HSE06@PBE calculations in GPAW are used to identify, among 11 crystals that contain bismuth, a crystal whose band gap equals 3.5 eV within 0.1 eV. One candidate is calculated at a time. All calculations were carried out on structures previously relaxed with PBEsol. The mean atomic mass of each candidate, known beforehand, is listed below.

```
candidate,mean atomic mass (u)
Li7BiO6 (R3),25
LiZr2BiO6 (Pmm2),49
Bi4BrNO4 (C2/m),99
NaHf2BiO6 (Amm2),68
Sr2TaBiO6 (C2/m),66
Bi2SO2 (P-3m1),96
LaBiSe2O (P4/nmm),104
Ca2TaBiO6 (C2/m),57
TaBiO4 (P-4m2),76
LiBiTeSe (Pmn2_1),106
LaAl2BiO6 (P4/nbm),50
```

Candidates are selected on the basis that, for crystals that contain bismuth, earlier results mostly link a higher mean atomic mass with a smaller band gap.

1. For Bi4BrNO4, chosen as the starting candidate, the band gap is found to be 1.2 eV.
2. The result lies below the target, and the next candidate is therefore Ca2TaBiO6, whose mean atomic mass is lower at 57 u. A value of 3.5 eV is obtained.

This result is within the tolerance, so this crystal was identified as the one sought.